### Finding the biaxial strain in the (111) plane at which Si (diamond) reaches a target minimum direct gap

Goal: find the biaxial strain in the (111) plane that gives Si (diamond) a minimum direct gap of 1.69 eV, to within 0.04 eV. Method: PBE in VASP 6.6.1. Only 0, +1.5, +3 and +4.5 % can be used as settings.

The first run is at 0 %. It gives 2.56 eV. The first run used the setting at one end of the range, and its value came out too high. Only settings on one side remain, so +1.5 % is next. It gives 2.36 eV. Right direction, too short a step. Next run: +3 %. Result: 2.05 eV. A straight line through the last two runs reaches the target at about +4.7 %. The nearest available setting is +4.5 %. It gives 1.67 eV. Close enough. The search stops after four runs.